The aim was to find the pressure that brings the mean nearest-neighbour distance of YSn3 (Fm-3m) to 3.290 Å, within a tolerance of 0.003 Å, on the basis of PET-OMat-S calculations carried out in UPET. Runs can be carried out only at 0, 1, 2 and 3 GPa, with no intermediate settings.

At 2 GPa, the initial run returns 3.273 Å. So far the value is too low. It is known that pressure usually brings the atoms closer together, and the search therefore continues with 1 GPa, for which we obtain 3.292 Å. This agrees with the target of 3.290 Å within the tolerance, and the search therefore ends here.